Goal: pick, from 11 crystals of space group Pmmn, a crystal with a formation energy of −1.55 eV/atom within 0.10 eV/atom. The formation energy comes from LDA runs in VASP, one candidate at a time. Earlier calculations supply the volume per atom for every candidate. The table collects these values.

\begin{tabular}{lr}
\hline
candidate & volume per atom (Å³) \\
\hline
Ta2O5 & 13.6 \\
Ti3AlCu2 & 14.1 \\
Nb2S5 & 24.5 \\
K2PtSeS & 23.9 \\
MgSn & 23.1 \\
Nb2Se5 & 28.2 \\
InBi & 28.2 \\
Nb2O5 & 13.6 \\
Zr2CN & 12.1 \\
Ag2PdSn & 16.7 \\
ZrTiSi4 & 14.9 \\
\hline
\end{tabular}

For crystals of space group Pmmn, earlier results link a larger volume per atom to a higher formation energy in most cases, and the search follows this trend. The search begins with K2PtSeS. Its formation energy comes out at −0.99 eV/atom. The result exceeds the target. We move to a smaller volume per atom and take MgSn (23.1 Å³), which yields −0.12 eV/atom. Contrary to the guiding rule, MgSn lands further from the target. The volume per atom does not decide the outcome alone, and we go on. To bring the value down, we pick a crystal with a smaller volume per atom, ZrTiSi4 at 14.9 Å³. It gives −0.71 eV/atom. To bring the value down, we pick a crystal with a smaller volume per atom, Zr2CN at 12.1 Å³. It gives −1.61 eV/atom. This crystal fits the target of −1.55 eV/atom, and the search stops here.